From 11 crystals that contain indium, a crystal is to be identified whose band gap is 3.826 eV, within 0.100 eV. The band gap is obtained one candidate at a time from HSE06@PBE calculations in GPAW 26.7.0. All calculations use crystal structures that had previously been relaxed with PBE. The table below lists the mean atomic mass of each candidate, which is already known.

| candidate | structure | mean atomic mass (u) |
|---|---|---|
| GaInTeS | C2 | 86.1 |
| YGa2InO6 | Cm | 43.9 |
| Al2InSb3 | Imm2 | 89.0 |
| TaInSi2O8 | I-4m2 | 40.0 |
| YAlIn2N4 | P3m1 | 50.2 |
| RbZr2InO6 | I-42m | 47.9 |
| In4AsP3 | Amm2 | 78.4 |
| AlInO3 | P6_3/mmc | 38.0 |
| YAl2InO6 | R32 | 35.4 |
| Al3GaInAs3P2 | Cm | 55.2 |
| In2Te5 | I4/m | 123.9 |

The choice is guided by earlier results for crystals that contain indium: where the mean atomic mass is higher, the band gap mostly takes a smaller value. Starting with Al3GaInAs3P2, the calculated band gap is 2.074 eV. The result lies below the target. The next choice is therefore YAl2InO6, whose mean atomic mass of 35.4 u is lower. Its result is 3.778 eV. The result matches the target of 3.826 eV within the tolerance, so this crystal is the one looked for, found after two runs.